Which of the crystals that contain lead reaches a given elastic constant C33

Which of 9 crystals that contain lead has an elastic constant C33 of 87.68 GPa, within 8.00 GPa? This is answered by calculating the elastic constant C33 of one candidate at a time, with MACE-MPA-0 in MACE. Earlier calculations give the formation energy for every candidate, as shown in the following table.

| candidate | structure | formation energy (eV/atom) |
|---|---|---|
| SrPbO3 | P3m1 | -1.6885 |
| Li2MgPb | P6_3/mmc | -0.2127 |
| Ge7Pb | I-42m | 0.0970 |
| BaGe2PbO6 | P4/mmm | -1.8249 |
| Sr2SnPbO6 | P4/mmm | -2.0430 |
| Ge2Sn2Pb3C3 | P3m1 | 0.8192 |
| TaPbAsO6 | P312 | -2.0411 |
| Cs2SnPbCl6 | P4/mmm | -1.6070 |
| HfNbPb2O6 | P4/mmm | -2.3913 |

Among crystals that contain lead, earlier results suggest that the elastic constant C33 mostly falls as the formation energy rises. The search uses this to choose the next candidate. For the first candidate, TaPbAsO6, the calculation gives 106.61 GPa. The last result is too high, so a crystal with a higher formation energy is next: BaGe2PbO6, whose formation energy is -1.8249 eV/atom. It gives 228.61 GPa. With BaGe2PbO6, the result went the wrong way. This shows that the formation energy is not the only factor, and the search continues from here. To bring the result down, the search picks a crystal with a higher formation energy: Ge7Pb (0.0970 eV/atom). It gives 83.10 GPa. This crystal meets the target of 87.68 GPa, which ends the search.